Selection among crystals of space group C2/m that contain oxygen by shear modulus

The question is which of 10 crystals of space group C2/m that contain oxygen has a shear modulus of 56.3 GPa, within 2.0 GPa. The shear modulus is calculated for one candidate at a time with SevenNet-l3i5 in SevenNet. Earlier calculations provide the formation energy for all candidates. These values are collected below.

| candidate | formation energy (eV/atom) |
|---|---|
| Ca2AgO3 | −1.98 |
| Sr4NbAsO8 | −2.47 |
| La2YAg3O6 | −2.23 |
| Li2MgGeO4 | −2.11 |
| YGa3Cu4O8 | −1.53 |
| K8NbGaO8 | −1.50 |
| TiO2 | −3.06 |
| Bi8TeSe3O8 | −0.96 |
| Na8NbGaO8 | −1.55 |
| Rb8NbGaO8 | −1.44 |

Earlier results for crystals of space group C2/m that contain oxygen show that those with a higher formation energy mostly have a lower shear modulus. This guides the choice of the next candidate. K8NbGaO8 is calculated first and gives 8.8 GPa. Being below the target, the result points to a crystal with a lower formation energy. For TiO2, with −3.06 eV/atom, the calculation gives 56.6 GPa. The crystal sought has thereby been found, after two runs in total.